# Which biaxial strain in the (0001) plane gives ZnCd2Hg2Te5 (R3m) the wanted mean nearest-neighbour distance

I search for the biaxial strain in the (0001) plane at which the mean nearest-neighbour distance of ZnCd2Hg2Te5 (R3m) comes to 2.7971 Å, accepting a deviation of 0.0009 Å. Each run is a PBEsol calculation in SIESTA. For the calculations, I am limited to -0.75, 0, +0.75 and +1.5 %.

I start at 0 %, which gives 2.7849 Å. So far the value is too low. From physics, stretching a crystal usually moves its atoms apart. I therefore continue with +1.5 %, and the result is 2.7969 Å. I am now within the tolerance of the target and stop after two runs.